### Screening of crystals that contain gallium by maximum zone-centre phonon frequency without LO shift

A search was made among 12 crystals that contain gallium for a maximum zone-centre phonon frequency without LO shift of 298 cm⁻¹, within 10 cm⁻¹, with each candidate calculated in turn using BEEF-vdW in VASP. For each candidate, the volume per atom obtained in earlier calculations is listed in the table that follows.

```
candidate          structure  volume per atom (Å³)
GaAuS2                 I-42d                22.313
LuGaO3      cubic perovskite                11.258
GaCuS2                 I-42d                19.538
AlGaIn2P4              P-4m2                23.641
GaInP2                  P3m1                23.852
AlGaIn2As4             P-4m2                26.956
AlGaIn2Se4             I-42m                27.615
AgGaS2                 I-42d                22.626
GaBAsP                   R3m                17.506
AlGaIn2Sb4             P-4m2                33.901
LiGaS2                 I-42d                20.407
AlGaIr2               P4/mmm                14.080
```

In earlier results for crystals that contain gallium, crystals whose volume per atom was larger mostly had a lower maximum zone-centre phonon frequency without LO shift. Candidates were chosen with this in mind.

Starting with GaBAsP, the calculation gave 696 cm⁻¹. To lower the result, a candidate with a larger volume per atom was selected, namely AlGaIn2Sb4 (33.901 Å³). It gave 298 cm⁻¹. This result identified the crystal that had been sought, after two runs.